### Among crystals that contain boron, one crystal with the wanted elastic constant C12

Calculations with MACE-MPA-0 in MACE are made for one candidate after another, to find which of 8 crystals that contain boron has an elastic constant C12 of 59.0 GPa within 6.0 GPa. For each candidate, previous calculations provide the volume per atom, as shown below.

```
candidate,structure,volume per atom (Å³)
Fe6Ge2B,P-62m,11.203
Sc3InB,Pm-3m,20.124
TiTaB2,P4/mmm,11.842
WMoB2,I-4m2,10.469
ScMnBC,P4mm,10.952
LaY3B4O12,R32,12.978
BN,wurtzite,5.852
LaB5C,P4mm,9.909
```

Within crystals that contain boron, earlier data show that crystals with a larger volume per atom mostly have a lower elastic constant C12. This is used to direct the search. The calculation for WMoB2, the first candidate, gives an elastic constant C12 of 289.6 GPa. Since the result is too high, LaY3B4O12 is chosen next for its larger volume per atom of 12.978 Å³. The result is 155.4 GPa. The result exceeds the target, so the search turns to a larger volume per atom. With Sc3InB, whose volume per atom is 20.124 Å³, the value is 27.6 GPa. Status: no match. Wanted volume per atom: between 12.978 Å³ and 20.124 Å³, as inferred from the results so far and the search rule. Untried candidates in that range: none. Closest result: Sc3InB, 27.6 GPa.